# Using share of N replaced by C to steer ScN (rock salt) toward a chosen density

At which share of N replaced by C does the density of ScN (rock salt) reach 3.90 g/cm³, within 0.03 g/cm³? We answer this with MACE-MPA-0 calculations in MACE. We can only run the calculations at 0, 25, 50, 75 and 100 %.

Run one is at 25 %. It gives 4.05 g/cm³. Too high so far. To learn which way to move, we add a run at 75 %, which gives 3.79 g/cm³.

A straight line through the last two runs reaches the target at about 54 %. The nearest available setting is 50 %, which gives 3.90 g/cm³. This meets the target of 3.90 g/cm³ within the tolerance. The search is complete.

Here is every run from the steps above, listed in the order we made them.

```
share replaced (%)  density (g/cm³)
25                             4.05
75                             3.79
50                             3.90
```